We now ask at which thickness of a film with (10-10) faces the electron affinity of CdSe (wurtzite) reaches 4.651 eV, to within 0.040 eV, and we answer this with calculations using PBEsol in VASP. The geometries entering these calculations come from a prior relaxation with PBE. Here the choice is limited: a run can be performed at 3.8, 7.6, 11.4 and 15.2 Å, and at no other setting.

The first run, at 3.8 Å, gives 4.004 eV. A value that is too low at an end of the range tells us which way to go, since settings exist on one side only. The next step is 11.4 Å, and this run gives 4.648 eV. That falls within the tolerance, so no further runs are needed, and the search is complete after two runs.